# Which of the crystals that contain aluminium has the wanted band gap

The task is to find, among 13 crystals that contain aluminium, one with a band gap of 2.269 eV, within 0.100 eV. Candidates are calculated one by one with PW91 in FLEUR. The crystal structures were relaxed beforehand with PBE. The mean atomic mass is known for every candidate. It is given below:

| candidate | mean atomic mass (u) |
|---|---|
| GdYAl2O6 (R32) | 40 |
| AlInO3 (R3c) | 38 |
| Al2GaPtRu2 (Cmmm) | 87 |
| Al4P2S3 (P-6m2) | 30 |
| LiAl2Ir (Heusler) | 63 |
| VMnAlCo (F-43m) | 48 |
| Al3GaAs2P2 (Pmm2) | 45 |
| YSc2AlN4 (R3m) | 33 |
| ScAl2GaN4 (Cm) | 28 |
| YScAlN3 (P3m1) | 34 |
| Mn3AlC (Pm-3m) | 41 |
| Al3Cu3Ir2 (P-6m2) | 82 |
| GaAlN2 (P3m1) | 31 |

The choice is guided by earlier results. For crystals that contain aluminium, a higher mean atomic mass mostly means a smaller band gap. For the first candidate, GaAlN2, the band gap is 2.691 eV. The result is above the target, so we pick a crystal with a higher mean atomic mass. This is AlInO3, with 38 u. It yields 2.291 eV. Its result meets the target of 2.269 eV. This crystal is the answer.